This search looks for the strain along [001] under uniaxial stress that brings the density of CsOs2O6 (Fd-3m) to 7.523 g/cm³ (tolerance 0.005 g/cm³). Calculations use PBE in CP2K. The available settings are limited to 0, +1, +2 and +3 %, and the answer must be sought among these.

At +3 % the first run comes out at 7.451 g/cm³. With the value too low and knowing that stretching a crystal usually lowers its density, we step over to +2 %. That run gives 7.487 g/cm³. From a straight line through the two latest results, the target should be near +1.0 %. At +1 %, the closest option, the result is 7.522 g/cm³. This falls within the tolerance of the target, and the search ends after three runs.